Using r2SCAN+D3(BJ) in the unnamed code, the minimum direct gap is calculated for candidates from a set of 13 crystals that contain silicon, one after another, until one reaches 2.39 eV within 0.20 eV.

Values of the formation energy for the candidates are known from earlier calculations and are collected below.

```
candidate           formation energy (eV/atom)
Sc2ZnSiO6 (I4/m)                         −2.90
Lu2Si2O7 (P2_1/m)                        −3.50
SiGeS4 (I4_1/a)                          −0.62
MgCu2SiS4 (I-42m)                        −0.91
SiGeSn2O8 (P2/m)                         −2.07
MgSi2SnO7 (C2)                           −2.75
SiO2 (P6_222)                            −3.03
Cd2SiGeN4 (I-4)                          −0.46
SiC (R3m)                                −0.38
ZnAg2SiS4 (Pmn2_1)                       −0.65
Si3N4 (P6_3/m)                           −1.34
Mg2SiSnO6 (R3)                           −2.66
ZnGa2SiO6 (I4/m)                         −1.76
```

The choice is guided by earlier results for crystals that contain silicon, in which a higher formation energy was mostly accompanied by a smaller minimum direct gap.

1. The search begins with SiGeS4, and the calculation gives 1.75 eV.
2. Since the result is below the target, a crystal with a lower formation energy is chosen next. This is MgCu2SiS4, whose formation energy is −0.91 eV/atom, and its result is 2.21 eV.

Since this result is within the tolerance of the target value, the search among the candidates is complete.